The question here is which strain along [0001] under uniaxial stress brings the transverse strain of YCuO2 (P6_3/mmc) to −0.263 %, within 0.050 %. We answer it with HSE06 calculations in the unnamed plane-wave code. Runs are possible at -1.6, -0.8, +0.8 and +1.6 %, and at no other settings.

To begin with, a run at +1.6 % gives −0.512 %. The value so far is too low. Since a crystal that is stretched in one direction usually shrinks across it, the next setting to try is −0.8 %, which gives 0.270 %. The last two runs, joined by a straight line, reach the target at roughly +0.84 %. So the next run is at +0.8 %, the nearest setting available, giving −0.261 %. That is within the tolerance, so the search ends here after three runs.